The mean nearest-neighbour distance across crystals of space group Cmcm: a search for a set value

The aim is to identify, among 11 crystals of space group Cmcm, a crystal whose mean nearest-neighbour distance is 1.43 Å within 0.04 Å. Candidates are calculated sequentially with SevenNet-l3i5, using SevenNet 0.13.0.

The table below gives the known mean atomic mass of every candidate.

| candidate | mean atomic mass (u) |
|---|---|
| ZrCoH3 | 30.6 |
| YSc2In2N5 | 47.8 |
| YGe | 80.8 |
| YAlGa | 61.9 |
| Ti2Pd3 | 83.0 |
| YAlGe | 62.8 |
| BaNiO2 | 57.0 |
| V3N5 | 27.9 |
| NiCN2 | 24.7 |
| Hf3Co2Si3 | 92.2 |
| AlMoB | 44.6 |

The selection relies on a trend seen in earlier results for crystals of space group Cmcm: a higher mean atomic mass mostly accompanies a larger mean nearest-neighbour distance.

1. The search begins with YAlGa, which gives 2.83 Å.
2. This is above the target, so a crystal with a lower mean atomic mass is taken next: V3N5, with a mean atomic mass of 27.9 u. It gives 1.83 Å.
3. Since the value exceeds the target, the search moves to a lower mean atomic mass and takes NiCN2 (24.7 u). Its result is 1.45 Å.

This meets the target within the tolerance, and the crystal sought is thus identified.